## Tuning the density of Ti2W5 (Fmmm) through the strain along [001] under uniaxial stress

Calculations with PBEsol in VASP 6.6.1 locate the strain along [001] under uniaxial stress at which the density of Ti2W5 (Fmmm) comes to 15.310 g/cm³, accepting a deviation of 0.007 g/cm³. We compute this quantity only at -0.75, 0, +0.75 and +1.5 %.

We start at 0 % and obtain 15.356 g/cm³.

The value so far is too high. Since stretching a crystal usually lowers its density, the next run uses +1.5 %, which gives 15.259 g/cm³.

Drawing a straight line through the two latest results places the target at about +0.71 %. At the nearest setting, +0.75 %, we find 15.308 g/cm³.

With this value inside the tolerance around the target of 15.310 g/cm³, the search concludes.

We summarize all of these runs below, in the order in which they were made.

| strain (%) | density (g/cm³) |
|---|---|
| 0 | 15.356 |
| 1.5 | 15.259 |
| 0.75 | 15.308 |